For MnInPd2 (Heusler), we look for the biaxial strain in the (001) plane that brings the magnetocrystalline anisotropy per volume to 0.317 MJ/m³, allowing a tolerance of 0.030 MJ/m³. Each run is a PBEsol calculation in VASP 6.6.1. The settings open to us are limited to 0, +1, +2 and +3 %, so only these can be considered.

We begin at 0 %, which gives 0.000 MJ/m³.

Since the first run sat at an extreme setting and gave too low a value, only one direction is left to search. The next run used +1 %. It gave 0.157 MJ/m³.

A straight line through the last two runs reaches the target at about +2.0 %. The nearest setting available is +2 %, which gives 0.314 MJ/m³.

Since this falls within the tolerance, the search ends after three runs.